For NiPd (R-3m), we search for the share of Pd replaced by Cd that brings the lattice parameter a to 2.7000 Å, allowing a deviation of 0.0003 Å. All runs use SevenNet-0 in SevenNet. Only the following settings are available for runs: 0, 5.56, 12.5 and 25 %.

At 0 %, the starting point, the result is 2.6918 Å. An initial calculation at the limit of the range gave a value below the target. Only settings in one direction are therefore left, and 5.56 % follows with 2.7001 Å. Since this is within the tolerance, the search is finished after two runs. For the exact value of 2.7000 Å, interpolation between the runs gives a setting of about 5.49 %.